The question here is at which biaxial strain in the (0001) plane the band gap of SiGe (P3m1) reaches 2.18 eV, within 0.08 eV. Calculations with M05-2X in VASP are used to answer it. All calculations start from structures relaxed earlier with r2SCAN. Within this work, runs are possible at 0, +1.5, +3 and +4.5 % and at no other settings.

The first run, at 0 %, gives 2.62 eV. A value that is too high at an end of the range leaves just one direction to go. So the search moves to +3 %. This run gives 2.32 eV.

Linear estimation from the last two runs gives about +4.4 %. Of the available settings, +4.5 % lies nearest, and it yields 1.94 eV. Neither of the adjacent settings +3 % and +4.5 % meets the tolerance, although the target of 2.18 eV lies between their results. The closest result belongs to +3 %, with 2.32 eV. A linear estimate between the two puts the crossing at roughly +3.6 %.